### Search over share of As replaced by Sb for a target maximum zone-centre vibration frequency of AlAs (rock salt)

The question here is at which share of As replaced by Sb the maximum zone-centre vibration frequency of AlAs (rock salt) comes within 5.0 cm⁻¹ of 226.5 cm⁻¹. I answered it with HSE06 calculations in the unnamed code. The answer has to come from runs at 25, 50, 75 and 100 %, as I cannot run at any other setting.

The first run, at 100 %, gives 210.9 cm⁻¹. At the extreme setting used first, the result was too low. I therefore turned to the remaining side and ran 50 %, which gives 268.3 cm⁻¹. A straight line through the two latest runs points to about 86 %. The nearest available setting is 75 %, where I obtained 236.4 cm⁻¹. No available setting meets the target. The results for the neighbouring settings 75 % and 100 % enclose 226.5 cm⁻¹, yet both fall outside the tolerance. I list 75 % as the closest, with 236.4 cm⁻¹, and linear interpolation between the two gives about 85 %.